Search among crystals that contain magnesium for a target band gap

Among 8 crystals that contain magnesium, a crystal with a band gap of 2.943 eV, within 0.030 eV, is sought. Calculations with PBE0@PBE in GPAW are carried out for one candidate after another. Prior to these calculations, all structures were relaxed with rev-vdW-DF2.

For all candidates, the mean atomic mass is known beforehand. The values are listed below.

| candidate | mean atomic mass (u) |
|---|---|
| MgPbS2 (R3m) | 73.91 |
| MgSnO2 (Cm) | 43.75 |
| MgB2H8 (P-3m1) | 4.91 |
| MgSn3O4 (P4mm) | 55.55 |
| Mg2CdSnO4 (P4mm) | 42.97 |
| MgSnO2 (P4mm) | 43.75 |
| MgSn2O3 (P4/nmm) | 51.62 |
| MgGeO2 (P4mm) | 32.23 |

Earlier results for crystals that contain magnesium show that those with a higher mean atomic mass mostly have a smaller band gap. This was used to guide the choice of candidates. The search begins with Mg2CdSnO4, which gives 2.070 eV. Since the value is too low, a candidate with a lower mean atomic mass is chosen. MgGeO2 (32.23 u) gives 2.943 eV. The target of 2.943 eV is matched within the tolerance by this crystal, and the search was closed after two runs.